Candidates: 9 crystals of space group Amm2. Wanted: a density of states near the Fermi level of 0.57 states/eV per atom, tolerance 0.02 states/eV per atom. The density of states near the Fermi level is computed candidate by candidate with LDA in Quantum ESPRESSO 7.5. The input structures had been relaxed with rev-vdW-DF2 first. The table lists the mean atomic mass of all candidates, known beforehand.

| candidate | mean atomic mass (u) |
|---|---|
| Hg2SeS | 128 |
| ReWO6 | 58 |
| ReMoO6 | 47 |
| CoCuO4 | 31 |
| CoNiN2Cl2 | 36 |
| HgPbS2 | 118 |
| ZnNiN2Cl2 | 37 |
| CoAgO4 | 38 |
| Au2ICl | 139 |

Known trend for crystals of space group Amm2: as mean atomic mass rises, density of states near the Fermi level mostly falls. The choice of candidates follows this.

1. Candidate 1 is ZnNiN2Cl2. The calculated density of states near the Fermi level is 0.42 states/eV per atom.
2. That is too low. Next comes a crystal with a lower mean atomic mass: CoCuO4, at 31 u. It gives 0.73 states/eV per atom.
3. The result is above the target. CoNiN2Cl2 has a higher mean atomic mass (36 u) and is tried next. It gives 0.57 states/eV per atom.

This crystal fits. The search is complete after three runs.